Searching crystals with the half-Heusler structure for a target entropy at 298 K

We calculate the entropy at 298 K of 10 crystals with the half-Heusler structure one after another, with PET-OMAD-S in UPET, until one lands within 0.50 J/(K·mol of atoms) of 34.74 J/(K·mol of atoms).

Earlier calculations give the volume per atom of each candidate:

```
candidate  volume per atom (Å³)
HfPdSi                     18.0
ScAgSn                     22.1
CaAuBi                     26.7
VRuSi                      15.0
MgAuSb                     22.4
YPdBi                      24.3
MgCuSn                     19.4
YNiSb                      20.6
NbFeSb                     17.0
TiCoSb                     16.4
```

In crystals with the half-Heusler structure, a larger volume per atom usually comes with a higher entropy at 298 K, according to earlier results. The search relies on this.

The first calculation treats TiCoSb and yields 28.47 J/(K·mol of atoms). The result stays under the target. The next candidate, YNiSb, has a larger volume per atom (20.6 Å³) and gives 34.49 J/(K·mol of atoms). This crystal is the one the search looks for, and the search ends after two runs.